For AlFe2Sn (Heusler), which biaxial strain in the (001) plane gives a mean nearest-neighbour distance of 2.5719 Å? A result within 0.0020 Å counts. We find out with PBEsol in the unnamed plane-wave code. Pick from -2, -1, 0, +1 and +2 %. Those are the only settings we can run.

We start at 0 %. The result is 2.5633 Å. With the value too low, we look to what we know: stretching a crystal usually moves its atoms apart. This points to +2 %, which gives 2.5831 Å. Draw a straight line through the last two results. It hits the target near +0.9 %. We run at +1 %, the closest setting we have, and get 2.5728 Å. That falls within the tolerance. We are done after three runs.